### Picking a crystal by its band gap among crystals that contain silicon

We search 10 crystals that contain silicon for a band gap of 3.435 eV, within 0.200 eV, calculating one candidate after another with HSEsol in VASP. The crystal structures were relaxed beforehand with PBE, a different method from the one used here. The mean atomic mass of each candidate is already known and listed here.

| candidate | structure | mean atomic mass (u) |
|---|---|---|
| ZrSiO4 | C2 | 31 |
| MgSiO3 | R3c | 20 |
| Hf2TiSi3C6 | Cm | 47 |
| LuYSi2O7 | C2 | 39 |
| SiSnN2O | Cc | 38 |
| ZrSiO4 | Cmmm | 31 |
| Si2Ge | P3m1 | 43 |
| Li4SiGeSe6 | Cm | 50 |
| Si3N4 | I-43d | 20 |
| W2MoSi5Ge | P1 | 75 |

Earlier results for crystals that contain silicon show that those with a higher mean atomic mass mostly have a smaller band gap. We use this to choose the next candidate.

Starting with Hf2TiSi3C6, we get 1.869 eV.

Too low. We move to a lower mean atomic mass and take SiSnN2O, with 38 u, which gives 3.557 eV.

The search stops with this crystal, since it is the one we were looking for.